**Screening crystals of space group Cm for a target minimum optical phonon frequency**

This search looks among 11 crystals of space group Cm for one whose minimum optical phonon frequency is 79 cm⁻¹ within 3 cm⁻¹, calculating candidates one by one with SevenNet-l3i5+D3(BJ) in SevenNet. The candidates and their volumes per atom, known from earlier calculations, are listed below.

```
candidate,volume per atom (Å³)
In2SiGeO7,12.7
Sc2AlGaS6,19.8
Mg7HgSe2S6,23.6
Sc3AlInN5,11.0
MgCd2HgS4,24.7
AlGa4As4P,22.3
MgSn5O6,17.5
Bi2Sb2Te3Se3,30.3
KPH2SeO3,14.9
Bi2Sb4Te8Se,31.6
WMo2Se3S3,18.2
```

Since earlier results for crystals of space group Cm show a larger volume per atom mostly accompanying a lower minimum optical phonon frequency, the search among them relied on this tendency. For the first candidate, Bi2Sb4Te8Se, the calculation gives 32 cm⁻¹. The result is below the target, so AlGa4As4P, with a smaller volume per atom of 22.3 Å³, is calculated next and gives 68 cm⁻¹. A linear estimate from the last two results places the target near a volume per atom of 19.5 Å³, so we take Sc2AlGaS6, the closest remaining candidate at 19.8 Å³, which yields 61 cm⁻¹. The result for Sc2AlGaS6 runs against the rule of thumb and away from the target, indicating that the volume per atom does not fully determine it. The search proceeds. To raise the result, we choose a crystal with a smaller volume per atom, KPH2SeO3 at 14.9 Å³, which gives 77 cm⁻¹. The search thus ends with this crystal as the one that was sought.